The biaxial strain in the (001) plane at which WMoO6 (Fm-3m) reaches a desired band gap

This search asks which biaxial strain in the (001) plane gives WMoO6 (Fm-3m) a band gap of 0.43 eV, to within 0.01 eV. Each step is an r2SCAN calculation in GPAW. Only the settings -2.4, -1.2, 0, +1.2 and +2.4 % are available for calculation.

Starting at 0 %, we get 0.49 eV. Too high. To find the direction, we add a run at +2.4 % and obtain 0.38 eV. A linear estimate places the target around +1.3 %. We take the nearest setting, +1.2 %, and obtain 0.43 eV. This result lies close enough to the target of 0.43 eV, and the search ends after three runs.